Determination of the pressure at which Ba2CaTeO6 (Fm-3m) attains a specified lattice parameter a

For Ba2CaTeO6 (Fm-3m), runs with PBEsol in the unnamed code were used to locate the pressure that gives a lattice parameter a of 8.28 Å ± 0.01 Å. Calculations are available only at the following settings: 0, 3, 6 and 12 GPa.

A first calculation at 0 GPa gives 8.37 Å. As pressure usually shortens the lattice parameters, and the value obtained so far was too high, the search continued with 3 GPa. The result was 8.30 Å. Moving further in the same direction, the next run is made at 6 GPa. It gives 8.24 Å. For this entry no available setting is accepted. The target, 8.28 Å, falls between the results at 3 GPa and 6 GPa, two neighbouring settings, and neither is within the tolerance. The closest value, 8.30 Å, comes from 3 GPa. On a straight line between the two results the target corresponds to about 4.0 GPa.